The band gap of crystals that contain selenium: selecting a candidate with a desired value

To find a crystal with a band gap of 1.43 eV, within 0.08 eV, among 9 crystals that contain selenium, the candidates are calculated successively with DD-RSH-CAM in VASP. The geometries were not optimised in this step, having previously been relaxed with HSE06+D3. The mean atomic mass of each candidate, already known, is listed in the following table.

| candidate | structure | mean atomic mass (u) |
|---|---|---|
| MoSe2 | R3m | 84.6 |
| Mg2AsPSe6 | R3 | 62.8 |
| Sb3As5Se12 | Pm | 84.4 |
| GaSe | P6_3/mmc | 74.3 |
| InSe | R3m | 96.9 |
| Sb5As3Se12 | Pm | 89.1 |
| Se2C | rutile | 56.7 |
| As2Se3 | Pnma | 77.4 |
| SbAs3Se6 | Pmc2_1 | 82.0 |

Previous results for crystals that contain selenium indicate that the band gap is mostly smaller where the mean atomic mass is higher. This relation informs the selection. The first calculation, for Se2C, gives a band gap of 4.67 eV. Being too high, this value points to a crystal with a higher mean atomic mass. MoSe2, with 84.6 u, is calculated next and gives 1.46 eV. This crystal thus satisfies the criterion, and the search ends here.